We want the biaxial strain in the (001) plane that brings the maximum zone-centre phonon frequency without LO shift of Al2NiRu (P4/mmm) to 374.02 cm⁻¹, with a tolerance of 0.90 cm⁻¹. To find it, we run calculations with PBE in VASP at several settings. Keep in mind that results can be obtained for -1.6, -0.8, 0, +0.8 and +1.6 % only, so those are the settings we can check.

At +0.8 %, the first calculation gives 376.76 cm⁻¹. Too high so far. To see which way the value moves, we make a second run at 0 %, which gives 372.35 cm⁻¹. The search ends without a match. The target of 374.02 cm⁻¹ falls between 0 % and +0.8 %, two neighbouring settings, and neither is close enough. The better of them is 0 %, at 372.35 cm⁻¹. A straight line between their results crosses the target at about +0.30 %.